## Using pressure to adjust the density of V2O5 (I4/mmm)

Our task is to find the pressure that brings the density of V2O5 (I4/mmm) to 3.033 g/cm³, within 0.020 g/cm³. Each trial is a calculation with PBE, run in SIESTA 5.4.2. The available settings are limited to 0, 4, 8, 12 and 16 GPa. Other settings cannot be computed.

At 0 GPa, the starting point, the value comes out as 2.785 g/cm³.

Here the result is too low. Since pressure raises the density, we can tell where to look rather than guess. The next run uses 4 GPa, and it yields 2.866 g/cm³.

A straight line through the last two runs reaches the target at about 12.2 GPa. The nearest available setting is 12 GPa, which gives 3.029 g/cm³.

The result lies within the tolerance, so no further runs are needed.